A target change in volume per atom among palladium-doped crystals that contain platinum

Goal: among 9 palladium-doped crystals that contain platinum, one with a change in volume per atom of 0.178 %, within 0.030 %. The change in volume per atom is calculated per candidate with EAM in LAMMPS. For each candidate the distance to the site's neighbours is already known from previous calculations, as shown below.

| candidate | crystal structure | defect | mean distance to neighbours (Å) |
|---|---|---|---|
| Cu3Pt | Cu3Au type | Pd-doped, cell of 32 atoms | 2.5707 |
| TiPt3 | P6_3/mmc | Pd-doped, cell of 32 atoms | 2.8051 |
| Ag3Pt | Cu3Au type | Pd-doped, cell of 32 atoms | 2.8307 |
| Ni7Pt | Fm-3m | Pd-doped, cell of 32 atoms | 2.5560 |
| NiPt | R-3m | Pd-doped, cell of 32 atoms | 2.6285 |
| FeNi6Pt | P4/mmm | Pd-doped, cell of 32 atoms | 2.5472 |
| PtMo3 | Pm-3n | Pd-doped, cell of 32 atoms | 2.8251 |
| FePt3 | P4/mmm | Pd-doped, cell of 32 atoms | 2.7058 |
| Al2Pt | I4/mmm | Pd-doped, +1% biaxial strain in the (001) plane, cell of 24 atoms | 2.5757 |

Among palladium-doped crystals that contain platinum, a larger distance to the site's neighbours has mostly gone with a smaller change in volume per atom in earlier results. The search uses this to choose candidates.

1. We start with Pd-doped FePt3 and obtain a change in volume per atom of -0.053 %.
2. We need a higher value and therefore a smaller distance to the site's neighbours. The next candidate, Pd-doped NiPt (2.6285 Å), yields 0.168 %.

The search ends with this crystal, which meets the target after two runs.